For HfZn3Ga3 (R-3m), we seek the share of Ga replaced by Al at which the Poisson's ratio equals 0.2423 within 0.0020, using HSE06 calculations in the unnamed code. For reference, the available settings are 0, 33.3, 66.7 and 100 %, and no others.

Starting at 0 %, the calculation gives 0.2464.

A value above the target at the outermost setting leaves settings on one side only. The next, 33.3 %, yields 0.2351. Neither 0 % nor 33.3 % gives a result within the tolerance, although the target of 0.2423 lies between them and they are neighbours. The closer of the two is 0 %, at 0.2464. Linear interpolation puts the target at about 12 %.